# Screening crystals of space group I4mm for a chosen volume per atom

Which of 8 crystals of space group I4mm has a volume per atom of 16.3 Å³, within 0.2 Å³? To answer this, we calculate the volume per atom of one candidate after another with r2SCAN in the unnamed plane-wave code. The table below gives the mean atomic mass of every candidate, which is known beforehand.

| candidate | mean atomic mass (u) |
|---|---|
| Al | 26.98 |
| CaO | 28.04 |
| LaRhSi3 | 65.22 |
| LaRhGe3 | 91.94 |
| CsH | 66.96 |
| B5H9 | 4.51 |
| GdN | 85.63 |
| TiAl3 | 32.20 |

Among crystals of space group I4mm, a higher mean atomic mass has mostly gone together with a larger volume per atom in earlier results. We use this tendency to choose among the candidates.

For LaRhGe3, the first candidate, the volume per atom is found to be 19.8 Å³. Since the value is too high, the next candidate should have a lower mean atomic mass. We choose CsH (66.96 u), which gives 32.5 Å³. The result for CsH has moved away from the target, contrary to the rule of thumb. Evidently the mean atomic mass is not all that determines the outcome. The search continues. Since the value is too high, the next candidate should have a lower mean atomic mass. We choose Al (26.98 u), which gives 16.2 Å³. The result matches the target of 16.3 Å³ within the tolerance, so this is the crystal we were looking for.